This example asks at which strain along [0001] under uniaxial stress the volume per atom of LiFeN (P6_3mc) equals 10.39 Å³, to within 0.01 Å³. We answer it by calculations in VASP with PBEsol. Calculations are available only at the following settings: -1.5, -0.75, 0, +0.75 and +1.5 %.

At 0 %, the first calculation gives 10.46 Å³. The value so far is too high. Since stretching a crystal usually gives it more volume, the next setting should lie on the side this indicates, so we try -1.5 %. It gives 10.33 Å³. If we draw a straight line through the last two results, it meets the target near -0.81 %. We run at -0.75 %, the closest setting available, and obtain 10.39 Å³. This lies close enough to the target, and we stop here.